**Screening crystals that contain oxygen for a given refractive index**

This brief looks among 10 crystals that contain oxygen for one with a refractive index of 1.629, with a tolerance of 0.040. Runs use LDA in VASP, one candidate at a time.

Earlier calculations give the band gap of each candidate:

```
candidate         band gap (eV)
Mg3ZnO4 (P4/mmm)          2.796
TiO2 (P4_2/nmc)           2.319
HfGeO4 (Cmmm)             1.633
CaMgSi2O6 (C2/c)          5.248
YTaSi2O8 (I-4m2)          3.492
CO2 (Fd-3m)               3.938
RbLaO2 (R-3m)             3.167
MgO (Pm-3n)               2.854
SrTiO3 (I4/mcm)           1.939
SiO2 (P3_121)             5.764
```

Within crystals that contain oxygen, earlier results link a larger band gap to a lower refractive index in most cases. I let this steer the search. First, TiO2: 2.868. Above the target, so the next candidate should have a larger band gap. SiO2, at 5.764 eV, gives 1.591. That puts it within the tolerance of the target, so this is the crystal sought, found after two runs.